The aim is to identify, among 10 crystals that contain chlorine, a crystal whose band gap is 1.8 eV within 0.2 eV. Calculations with LDA in FLEUR MaX-R8.1 are performed on one candidate at a time. The atomic positions and cell shapes were taken from earlier relaxations carried out with PBEsol. Each candidate's mean atomic mass has been determined previously and is shown below.

```json
[
  {"candidate": "AuCl", "structure": "wurtzite", "mean atomic mass (u)": 116},
  {"candidate": "BaClF", "structure": "P4/nmm", "mean atomic mass (u)": 64},
  {"candidate": "LiCuBrCl", "structure": "Pm", "mean atomic mass (u)": 46},
  {"candidate": "Cs2AgBiCl6", "structure": "I4/mmm", "mean atomic mass (u)": 80},
  {"candidate": "CsAuI2Cl", "structure": "I4/mmm", "mean atomic mass (u)": 124},
  {"candidate": "BaZnCl2F2", "structure": "R-3m", "mean atomic mass (u)": 52},
  {"candidate": "PbCl2", "structure": "fluorite", "mean atomic mass (u)": 93},
  {"candidate": "BaSrAsCl", "structure": "P4/mmm", "mean atomic mass (u)": 84},
  {"candidate": "Li2ClF", "structure": "P4/mmm", "mean atomic mass (u)": 17},
  {"candidate": "Cs3RbCl4", "structure": "Im-3m", "mean atomic mass (u)": 78}
]
```

For crystals that contain chlorine, the band gap has been found in most cases to decrease as the mean atomic mass increases, which informs the selection of the next candidate. The search begins with Cs3RbCl4, for which the calculation gives 4.7 eV. The value lies above the target. The next candidate is therefore AuCl, with a higher mean atomic mass of 116 u, and its calculation yields 0.0 eV. According to a straight line through the two most recent results, the target corresponds to a mean atomic mass of about 101 u. The candidate closest to this value is PbCl2, with 93 u, and it produces 3.1 eV. Taken together with the guiding rule, the results place the mean atomic mass of the desired crystal between 93 u and 116 u, in keeping with the target of 1.8 eV. No candidate yet to be examined has a mean atomic mass in this range, and the search therefore concluded without a result. Of the crystals computed, PbCl2 came closest, with 3.1 eV.